Which biaxial strain in the (001) plane gives GeC7 (P-43m) the strain normal to the plane we want?

Using PBE in GPAW, I look for the biaxial strain in the (001) plane at which the strain normal to the plane of GeC7 (P-43m) equals 0.45 %, within 0.04 %. You can choose among -1, -0.5, +0.5 and +1 %, since these are the settings at which runs can be done.

Starting at −0.5 %, I obtain 0.21 %. With the value too low, I look at what we know: a crystal that is stretched in a plane usually gets thinner across it. This points me to −1 %, and that run gives 0.43 %. The target is met at −1 % with 0.43 %, and I stop after two runs.